Goal: a volume per atom of 9.18 Å³ (within 0.03 Å³) for Mn5C2 (C2/c), reached by changing the biaxial strain in the (001) plane. Calculations were done with MACE-MPA-0 in MACE 0.3.16. Only the settings -3, -1.5, 0, +1.5 and +3 % were available for the runs.

At 0 %, the first calculation gave 9.01 Å³.
Because stretching a crystal usually gives it more volume and the last result was too low, the next setting followed directly: +1.5 %. Its run gave 9.18 Å³.
The value was within the tolerance, so we stopped after two runs.